### Finding the shear strain between [001] and [110] that sets the lattice thermal conductivity at 300 K of Li2O (antifluorite)

At what shear strain between [001] and [110] does the lattice thermal conductivity at 300 K of Li2O (antifluorite) reach 19.87 W/(m K), to within 0.04 W/(m K)? We answer this with calculations using PET-OMat-S in UPET. The calculations can be carried out only at the following settings: 0, +0.75, +1.5 and +2.25 %.

Starting at 0 %, the result is 20.45 W/(m K). The opening run, at an extreme setting, gave too high a value. That leaves settings on a single side. Next is +0.75 %, with a result of 20.06 W/(m K). Not far enough yet, although the direction is right. A run further on, at +2.25 %, returns 19.59 W/(m K). Drawing a straight line through the two most recent results, we expect the target near +1.36 %. We therefore run at +1.5 %, the closest setting to hand, and obtain 19.87 W/(m K). So +1.5 % is the answer, since it gives 19.87 W/(m K). This took four runs.